**Screening crystals of space group R3c that contain oxygen for a given lattice parameter a**

Among 8 crystals of space group R3c that contain oxygen, which reaches a lattice parameter a of 4.862 Å to within 0.020 Å? Calculations with SIESTA 5.4.2 at the LDA level, one crystal at a time, decide it.

Candidates and their mean atomic mass, known beforehand:

| candidate | mean atomic mass (u) |
|---|---|
| AlGaO3 | 28.94 |
| ScInO3 | 41.55 |
| LiBiO3 | 52.78 |
| ScCrO3 | 28.99 |
| TiAlO3 | 24.57 |
| HfCdO3 | 67.78 |
| TiCrO3 | 29.57 |
| AlBiO3 | 56.79 |

The choice is guided by earlier results for crystals of space group R3c that contain oxygen: where the mean atomic mass is higher, the lattice parameter a is mostly larger. For AlBiO3, the first candidate, the result is 5.317 Å. Above the target, hence AlGaO3 next, whose mean atomic mass of 28.94 u is lower. Result: 4.862 Å. The target, 4.862 Å, is met within tolerance, so the search ends with this crystal after two runs.